Screening crystals that contain nitrogen for a target band gap

Which of 10 crystals that contain nitrogen reaches a band gap of 2.645 eV, within 0.100 eV? Candidates are calculated one after another with optB88-vdW in SIESTA. Geometries come from an earlier relaxation with rev-vdW-DF2. The candidates, with their known mean atomic mass:

\begin{tabular}{lr}
\hline
candidate & mean atomic mass (u) \\
\hline
ScB2N3 (P6\_3/mmc) & 18 \\
Ga3B3As2N4 (P3m1) & 37 \\
BN (P6\_3/mmc) & 12 \\
Ga2PN (P-6m2) & 46 \\
Al3B5N8 (C2) & 15 \\
Al2PN (P-6m2) & 25 \\
AlBN2 (Amm2) & 16 \\
InB2N3 (P6\_3/mmc) & 30 \\
B2PN (P-6m2) & 17 \\
Ga7InN8 (Cmm2) & 45 \\
\hline
\end{tabular}

In earlier results for crystals that contain nitrogen, the mean atomic mass and the band gap mostly move in opposite directions. A candidate with a higher mean atomic mass is therefore expected to have a smaller band gap.

1. Ga3B3As2N4 is calculated first and gives 0.000 eV.
2. To raise the value, AlBN2 (mean atomic mass 16 u, so lower) is tried: 3.291 eV.
3. From a straight line through the last two points, the target lies at a mean atomic mass of roughly 20 u. ScB2N3, with 18 u, comes closest and gives 0.000 eV.
4. B2PN follows, chosen for its lower mean atomic mass of 17 u. Result: 0.000 eV.

The search rule, applied to the data collected, narrows the required mean atomic mass to between 16 u and 17 u. None of the candidates still untested lies inside these limits. AlBN2 came closest, with 3.291 eV. The search is therefore stopped without a crystal that meets the target of 2.645 eV.